# Finding the shear strain between [001] and [110] at which Sr2HfTaO6 (P4/mmm) reaches a set mean nearest-neighbour distance

For Sr2HfTaO6 (P4/mmm) I look for the shear strain between [001] and [110] that brings the mean nearest-neighbour distance to 2.203 Å, give or take 0.001 Å, using PBE in Quantum ESPRESSO. My calculations are restricted to 0, +2.25, +4.5 and +6.75 %, so the answer has to come from those runs.

Starting point: 0 %, giving 2.212 Å. My first run was at one end of the range of settings, and its value came out too high. That leaves only settings on one side, so I ran +4.5 % next. It gives 2.203 Å. That is inside the tolerance, and I need no further runs.